Matching a target work function within a set of films with (0001) faces

Which of 12 films with (0001) faces has a work function of 3.404 eV, to within 0.060 eV? To answer this, candidates are calculated one after another with PBEsol in VASP 6.6.1. Values of the mean nearest-neighbour distance from earlier calculations are listed below for all candidates.

| candidate | crystal structure | film | mean nearest-neighbour distance (Å) |
|---|---|---|---|
| Ru(0001) | – | 13 Å, Ru at the surface | 2.584 |
| Co(0001) | hcp | 7.9 Å | 2.384 |
| Li(0001) | R-3m | 7.4 Å | 2.973 |
| Te(0001) | P3_221 | 8.0 Å | 2.895 |
| Ti(0001) | P6/mmm | 10.3 Å | 2.670 |
| Ni3S2(0001) | R32 | 4.7 Å | 2.161 |
| TiW2(0001) | CdI2 type | 8.2 Å | 2.571 |
| Ni(0001) | hcp | 12.1 Å | 2.435 |
| MgCd3(0001) | – | 10 Å, Mg at the surface | 3.060 |
| NbSi2(0001) | P6_422 | 4.4 Å | 2.564 |
| Ti6SnPb(0001) | – | 10 Å, Sn at the surface | 2.782 |
| Ag(0001) | – | 12 Å, Ag at the surface | 2.857 |

For films with (0001) faces, earlier results indicate that the work function is mostly smaller where the mean nearest-neighbour distance is larger. This trend is used to choose the next candidate. The search begins with NbSi2(0001), which gives 4.402 eV. The value is above the target. A larger mean nearest-neighbour distance is therefore sought, and Li(0001) (2.973 Å) is calculated next, giving 3.440 eV. This result matches the target within the tolerance, so the crystal is the one being looked for. The search required two runs.